The task is to find the biaxial strain in the (0001) plane at which SrCeO3 (P3m1) has a mean nearest-neighbour distance of 2.2969 Å, to within 0.0010 Å, using calculations with PBE in VASP 6.6.1. The calculations in this exercise can only be run at the following settings: -4.5, -3, -1.5 and 0 %.

At 0 %, where we start, the calculation gives 2.3091 Å. Our current result is too high, and we know that stretching a crystal usually moves its atoms apart. This tells us which side of the range to search, and the next run, with −3 %, gives 2.2965 Å. The result is within the accepted tolerance, so we can stop.